Matching a wanted density in GaP (zinc blende) by changing the biaxial strain in the (001) plane

The question is at which biaxial strain in the (001) plane the density of GaP (zinc blende) reaches 4.190 g/cm³, within 0.007 g/cm³. I answer it with PET-OMAD-S calculations in UPET. I can run the calculations at -1.6, -0.8, 0, +0.8 and +1.6 % and at no other settings.

At 0 %, the first run comes out at 4.159 g/cm³.

The value so far is too low. Since stretching a crystal usually lowers its density, I move to −0.8 %, which gives 4.194 g/cm³. This meets the target 4.190 g/cm³ within the tolerance, so no further runs are needed.